**Change in volume per atom of Al6Cu2Ir (P2/m) as a function of pressure**

Target: change in volume per atom of Al6Cu2Ir (P2/m) equal to -3.059 % (tolerance 0.400 %). Varied: pressure. Method: PET-OMAD-S, UPET 0.3.1. No runs are provided outside the set 4, 8, 12 and 16 GPa.

Starting value: -6.039 % at 8 GPa.

The result is too low. A second point at 12 GPa is needed to establish the direction. It gives -8.412 %.

From the last two points, a straight line predicts the target at about 3.0 GPa. Running at 4 GPa, the nearest available value, gives -3.292 %.

With -3.292 % at 4 GPa, the target of -3.059 % is met after three runs.